The aim is to find the biaxial strain in the (0001) plane at which the Fermi velocity of LiAu2 (CdI2 type) equals 12.297 ×10⁵ m/s to within 0.020 ×10⁵ m/s. I use rSCAN calculations carried out with Quantum ESPRESSO 7.5. For the crystal structures, I relied on a prior relaxation performed with PBEsol. Only the settings 0, +1.2, +2.4 and +3.6 % could be computed, so the answer has to be chosen from among them.

A first calculation at 0 % results in 12.659 ×10⁵ m/s.

I began at an extreme of the setting range and obtained a value above the target. That left settings on one side only, and I continued with +2.4 %, which yielded 12.397 ×10⁵ m/s.

Drawing a straight line through the two most recent results, I place the target at about +3.3 %. The calculation at +3.6 %, the closest setting available, yields 12.288 ×10⁵ m/s.

This is close enough to 12.297 ×10⁵ m/s to meet the tolerance, and I stopped there.